MgO (rock salt): solving for the thickness of a film with (001) faces that yields a given minimum direct gap

Goal of this workflow: a minimum direct gap of 3.588 eV (within 0.009 eV) for MgO (rock salt), reached by adjusting the thickness of a film with (001) faces. Each run is a PBEsol calculation in FLEUR. The set of settings that can be run is fixed to 6.3, 8.4, 10.5 and 12.6 Å.

To begin, we calculate at 12.6 Å. The result is 3.771 eV. With the first run at the end of the range already too high, every remaining candidate lies on one side. The workflow picks 8.4 Å and obtains 3.683 eV. The last step went the right way but not far enough, so we go further, to 6.3 Å. It gives 3.586 eV. This meets the target within the tolerance. The search took three runs in total.

The runs described above are collected below in the order they were made.

| thickness (Å) | minimum direct gap (eV) |
|---|---|
| 12.6 | 3.771 |
| 8.4 | 3.683 |
| 6.3 | 3.586 |